This search looks for a minimum direct gap of 4.23 eV, within 0.20 eV, among 11 crystals that contain lead. Each candidate is calculated in turn with HSE06@PBE in GPAW. The crystal structures were relaxed beforehand with r2SCAN.

The mean atomic mass is already known for every candidate, as listed below.

```
candidate    structure  mean atomic mass (u)
Pb2TeSe           C2/m                155.24
PbTeO3          P2_1/m                 76.56
BaZr2PbO6         Cmcm                 62.30
ZrAl2PbO6        I-42m                 44.84
Cs2Pb2BrCl5     I4/mmm                 93.74
HfSi2PbO8           P3                 47.49
CaSn2PbO6         Pmm2                 58.07
HfAl2PbO6       P4/mmm                 53.56
Zn2Pb6Se5S3         Pm                116.56
Pb6Te3Se2S        C2/m                151.33
CaPbF6           Fm-3m                 45.16
```

The choice of candidates follows a trend in earlier results for crystals that contain lead. There, a higher mean atomic mass mostly comes with a smaller minimum direct gap.

1. We start with Pb2TeSe, which gives 0.91 eV.
2. The result is too low. We therefore pick a crystal with a lower mean atomic mass: PbTeO3, at 76.56 u. It gives 3.47 eV.
3. Fitting a straight line to the last two results gives a mean atomic mass of about 53.20 u. Of the candidates left, HfAl2PbO6 lies closest with 53.56 u. The calculation returns 4.12 eV.

The search is complete after three runs, as this crystal meets the target within the tolerance.